This search looks for a crystal among 9 crystals of three elements whose band gap comes to 3.6 eV, to within 0.2 eV. Each is calculated in turn with B3LYP in VASP 6.6.1. These calculations start from structures relaxed with r2SCAN. The table lists the known mean atomic mass of each candidate.

```
candidate	structure	mean atomic mass (u)
PbTiO3	cubic perovskite	60.61
LuScO3	R3m	53.58
NbFeSb	half-Heusler	90.17
Si2GeO6	C2/c	24.98
Sc2Sn2O7	C2/m	39.94
MgBe3Te4	P-43m	70.22
Sr3SeS2	P-3m1	67.66
Al2CS	P-4m2	24.51
SiCO4	P2_1	17.35
```

Among crystals of three elements, earlier results link a higher mean atomic mass to a smaller band gap in most cases. The search uses this to pick the next candidate.

1. First candidate: Sc2Sn2O7. Band gap: 4.9 eV.
2. The result is above target, so LuScO3, with a higher mean atomic mass of 53.58 u, is next. It gives 4.9 eV.
3. This is too high, so a crystal with a higher mean atomic mass comes next: Sr3SeS2, whose mean atomic mass is 67.66 u. It gives 3.7 eV.

The result is close enough to 3.6 eV, so this crystal is the one. Search finished.